The goal here is to find the pressure at which RuMo3 (P2_1/m) has a density of 10.75 g/cm³, within 0.02 g/cm³. We answer this with r2SCAN, using VASP 6.6.1. You may choose only among 0, 3, 6 and 12 GPa, since no other settings can be run.

A first calculation at 0 GPa yields 10.52 g/cm³. We know that pressure raises the density. With the current value too low, this points to 3 GPa as the next setting, which gives 10.63 g/cm³. The last two runs define a straight line, which crosses the target at about 6.3 GPa. At 6 GPa, the nearest available setting, the result is 10.75 g/cm³. This is within the tolerance, so the search ends after three runs.